### K3P (P6_3/mmc): finding the biaxial strain in the (0001) plane that gives a chosen density

This section determines the biaxial strain in the (0001) plane at which K3P (P6_3/mmc) attains a density of 1.767 g/cm³, with a tolerance of 0.007 g/cm³. All runs use r2SCAN in GPAW. Only the settings 0, +1.2, +2.4 and +3.6 % can be computed.

We begin at +2.4 %. The result is 1.710 g/cm³.

The current value is too low. Since stretching a crystal usually lowers its density, the setting should move accordingly. The next run uses +1.2 %. Its value is 1.746 g/cm³.

A straight line through the last two runs reaches the target at about +0.5 %. The nearest available setting is 0 %, and it gives 1.782 g/cm³.

The search therefore finds no suitable setting. The target of 1.767 g/cm³ lies between the results of the adjacent settings 0 % and +1.2 %. Both lie outside the tolerance. The closer one is 0 %, which yields 1.782 g/cm³. Interpolating linearly between the two gives about +0.5 %.